**Search for a target volume per atom among crystals that contain lead**

The question is which of 17 crystals that contain lead has a volume per atom of 28.4 Å³, within 0.7 Å³. The volume per atom is calculated for one candidate at a time with r2SCAN+rVV10 in VASP. The table below gives the known mean atomic mass of every candidate.

| candidate | structure | mean atomic mass (u) |
|---|---|---|
| MgPbO2 | P4/nmm | 66 |
| BePbS2 | P3m1 | 70 |
| GePb6C5 | P3m1 | 115 |
| SiPbC2 | P-6m2 | 65 |
| HgPbTe2 | P4/mmm | 166 |
| MgPbS2 | P-6m2 | 74 |
| BaPbAsCl | Pmm2 | 114 |
| Sn2Pb2Se3S | I4/mmm | 115 |
| AlSiPbH | P3m1 | 66 |
| CdPbSeS | R3m | 108 |
| PbSb2O6 | P-31m | 61 |
| ZrTiPb2O6 | P4/mmm | 65 |
| MgPbSeS | Pm | 86 |
| RhPb | NiAs type | 155 |
| Pb4P2Te2S5 | R-3m | 100 |
| SnPbSeS | Amm2 | 109 |
| NaPb3 | P4/mmm | 161 |

In earlier results for crystals that contain lead, the volumes per atom and mean atomic masses mostly rise together: a higher mean atomic mass goes with a larger volume per atom. The search draws on this. For ZrTiPb2O6, the first candidate, the result is 13.3 Å³. To bring the result up, a candidate with a higher mean atomic mass is needed. The next calculation is for NaPb3, with a mean atomic mass of 161 u, and gives 28.6 Å³. This satisfies the tolerance, so the crystal is the one sought. The search required two runs in total.